The search covers 12 crystals of space group Pmm2 that contain nitrogen. Goal: a Young's modulus of 183.3 GPa, within 9.0 GPa. Each candidate is run separately with MACE-MPA-0 in MACE.

Known from earlier calculations, the volume per atom values of the candidates are as follows.

<table>
<tr><th>candidate</th><th>volume per atom (Å³)</th></tr>
<tr><td>ZrHf2NbN4</td><td>11.69</td></tr>
<tr><td>NbVCN</td><td>10.21</td></tr>
<tr><td>Al2Ga2PN3</td><td>13.13</td></tr>
<tr><td>ZrHf2VN4</td><td>11.29</td></tr>
<tr><td>TaMoN2</td><td>10.48</td></tr>
<tr><td>HfTi2NbN4</td><td>10.50</td></tr>
<tr><td>TiNbN2</td><td>10.37</td></tr>
<tr><td>YSc6InN8</td><td>12.11</td></tr>
<tr><td>NbMoN2</td><td>10.47</td></tr>
<tr><td>VMoN2</td><td>9.38</td></tr>
<tr><td>Hf2SeN</td><td>15.85</td></tr>
<tr><td>ZrHfNb2N4</td><td>11.35</td></tr>
</table>

In earlier results on crystals of space group Pmm2 that contain nitrogen, volumes per atom and Young's moduli mostly move in opposite directions: a larger volume per atom, a lower Young's modulus. That guides the choice.

ZrHf2VN4 comes first, with a Young's modulus of 309.0 GPa. Too high. A crystal with a larger volume per atom comes next: Al2Ga2PN3, at 13.13 Å³. It gives 177.3 GPa. That matches 183.3 GPa within the tolerance, so this is the crystal.